The question is which share of Br replaced by Cl gives Mg2AsBr (R-3m) a density of 3.369 g/cm³, to within 0.030 g/cm³. I answered it with PBE+D3 calculations in SIESTA. Runs are only available at 0, 25, 50, 75 and 100 %.

The first run, at 0 %, gives 3.684 g/cm³.

The value from the first run, at the edge of the available settings, is too high. That leaves one direction only, and 50 % gives 3.368 g/cm³.

So the answer is 50 %, giving 3.368 g/cm³ for a target of 3.369 g/cm³, found in two runs.

For exactly 3.369 g/cm³, interpolation gives about 49.8 %.